We set out to find which pressure gives InCu4Bi (P-6m2) a density of 10.2 g/cm³, within 0.1 g/cm³, by calculating with PET-OMat-S in UPET 0.3.1. The calculations can only be run at a fixed set of settings, however: 0, 4, 8 and 12 GPa.

At 0 GPa, the starting point, the result is 9.4 g/cm³. Because pressure raises the density, a value that is too low points towards 4 GPa. Running that setting yields 9.8 g/cm³.

A straight line through the last two runs reaches the target at about 8.0 GPa. The nearest available setting is 8 GPa, which gives 10.2 g/cm³. That meets the target: at 8 GPa, the result is 10.2 g/cm³, close enough to 10.2 g/cm³, after three runs.

The table that follows brings together every run mentioned so far, in the order in which it was made.

```
pressure (GPa)	density (g/cm³)
0	9.4
4	9.8
8	10.2
```